We want the biaxial strain in the (0001) plane at which the minimum direct gap of MgZn2O3 (P-3m1) comes to 2.524 eV, give or take 0.010 eV, and we are finding it with rSCAN in GPAW. Before these calculations, we relaxed all structures with PBEsol. Runs are only possible at 0, +1.5, +3 and +4.5 %.

The first run, at 0 %, gives 2.604 eV.

A value that is too high from the very end of the range narrows things down to one side. Our next run therefore used +1.5 %, and it returned 2.519 eV.

We are now within the tolerance of the target, so no further runs are needed. In total the search took two runs.